**Search among films with (10-10) faces for a target electron affinity**

We require a crystal, from 10 films with (10-10) faces, whose electron affinity is 3.99 eV (tolerance 0.06 eV). Each candidate is calculated in turn with GPAW at the PBE level.

Earlier calculations give the following values of band gap for the candidates.

| candidate | crystal structure | film | band gap (eV) |
|---|---|---|---|
| MgNiO2(10-10) | R-3m | 3.5 Å | 0.54 |
| K2TiF6(10-10) | P-3m1 | 15.1 Å | 4.78 |
| CsInI2(10-10) | P-3m1 | 9.0 Å | 2.59 |
| CdTe(10-10) | P3_221 | 5.3 Å | 1.00 |
| MgZnO2(10-10) | R-3m | 4.4 Å | 0.92 |
| ZnTe(10-10) | wurtzite | 15.1 Å | 1.46 |
| CaMgS2(10-10) | R-3m | 5.6 Å | 2.09 |
| K2Si2Pb2O7(10-10) | P-3 | 14.9 Å | 3.10 |
| SiSn(10-10) | wurtzite | 11.1 Å, H-capped | 0.85 |
| BN(10-10) | wurtzite | 15.5 Å | 3.84 |

The selection draws on earlier results for films with (10-10) faces, in which a larger band gap has mostly been accompanied by a smaller electron affinity. We began with K2Si2Pb2O7(10-10), which gives 1.60 eV. Next comes SiSn(10-10), chosen for its smaller band gap of 0.85 eV because the last result was too low, and it yields 3.66 eV. The value falls short of the target. We therefore moved to MgNiO2(10-10), whose band gap is smaller at 0.54 eV, and obtained 4.26 eV. Search closed after three runs. On the results to date and the rule used to guide the search, the required crystal should have a band gap between 0.54 eV and 0.85 eV. None of the candidates not yet tried falls within that range. The nearest result was that of MgNiO2(10-10), at 4.26 eV.